## Crystals that contain tungsten screened for a given density

The task was to find which of 10 crystals that contain tungsten had a density of 7.778 g/cm³, within 0.070 g/cm³. The density was calculated with rVV10 in the unnamed code for one candidate at a time. The following table lists the mean atomic mass, already known for each candidate.

\begin{tabular}{lrr}
\hline
candidate & structure & mean atomic mass (u) \\
\hline
WMoSb2Cl2 & P-6m2 & 99.04 \\
W2TeSe3 & P-3m1 & 122.03 \\
Ti3WTe8 & P-6m2 & 112.35 \\
NbWMo2Te8 & P-6m2 & 124.12 \\
TaWSe3S & P3m1 & 105.63 \\
NbWTe4 & P-6m2 & 131.19 \\
NbW2MoS8 & P-6m2 & 67.75 \\
WSnSe2S2 & P3m1 & 87.44 \\
W3MoSe2S6 & P3m1 & 83.15 \\
ZnWO4 & P2/c & 52.20 \\
\hline
\end{tabular}

The choice of the next candidate followed earlier results for crystals that contain tungsten, in which a higher mean atomic mass was mostly accompanied by a higher density.

W2TeSe3 was taken first, and its density came out at 8.956 g/cm³. With the result too high, we chose WSnSe2S2, whose mean atomic mass of 87.44 u was lower. Its calculation gave 6.496 g/cm³. From the last two results, a linear estimate pointed to a mean atomic mass of about 105.47 u. Among the remaining candidates, TaWSe3S was closest, with 105.63 u, and its result was 8.241 g/cm³. A linear estimate based on the last two results gave a mean atomic mass of about 100.80 u. WMoSb2Cl2, with 99.04 u, came nearest of the candidates left and gave 7.468 g/cm³. The search ended without a match. From the results so far and the rule that guided the search, the wanted crystal was expected to have a mean atomic mass between 99.04 u and 105.63 u, but none of the untried candidates fell in that range. The closest result was that of WMoSb2Cl2, at 7.468 g/cm³.